We looked among 10 crystals of space group Pm for one whose band gap came to 0.79 eV, within 0.09 eV, calculating one candidate after another with HSE06 in VASP 6.6.1. The calculations started from structures that had already been relaxed with PBE.

The table gives the mean atomic mass of each candidate, known in advance.

```
candidate       mean atomic mass (u)
Al4AsP3                        34.47
Li4Mn3FeAs4O16                 28.72
SiGe5Sb8                       97.52
Y2AlGa3In2N8                   47.23
ScGa3In2N6                     47.32
ZnCd3TeSeS2                    84.16
LiSbSeS                        59.93
WSi2PbO8                       47.93
MgZn2CdO4                      41.43
YAl2BN4                        26.21
```

Previous calculations on crystals of space group Pm had shown a tendency for the band gap to be smaller when the mean atomic mass was higher. That tendency guided which candidate came next.

The calculation for MgZn2CdO4, the first candidate, gave 2.25 eV.

The value was too high, pointing to a higher mean atomic mass. The next candidate, LiSbSeS with 59.93 u, gave 0.31 eV.

A straight line through the last two results put the target at a mean atomic mass of about 55.35 u. Of the remaining candidates, WSi2PbO8 came nearest, with 47.93 u, and it gave 1.49 eV.

The search ended without a match. Judging by the results so far and the rule that had guided the search, the crystal we wanted should have had a mean atomic mass between 47.93 u and 59.93 u, yet none of the untried candidates fell in that range. The closest result, after three runs, was that of LiSbSeS, at 0.31 eV.